### Finding the strain along [001] under uniaxial stress that gives NbWAs2P2 (Cm) the wanted uniaxial stress

To find the strain along [001] under uniaxial stress that brings the uniaxial stress of NbWAs2P2 (Cm) to 6.212 GPa, within a tolerance of 0.600 GPa, a sequence of r2SCAN calculations was run with VASP 6.6.1. Calculations are available only at -3, -1.5, +1.5 and +3 %, so the answer has to be drawn from these settings.

At -3 %, the initial calculation yields -6.842 GPa. The result so far was too low, and since more stretching needs more tensile stress, the next run used -1.5 %, which gave -3.320 GPa. On a linear estimate the target lies at about +2.6 %, and at +3 %, the nearest setting available, one obtains 5.926 GPa. This value is within the tolerance of the target, so no further runs were needed, and the search was complete after three runs.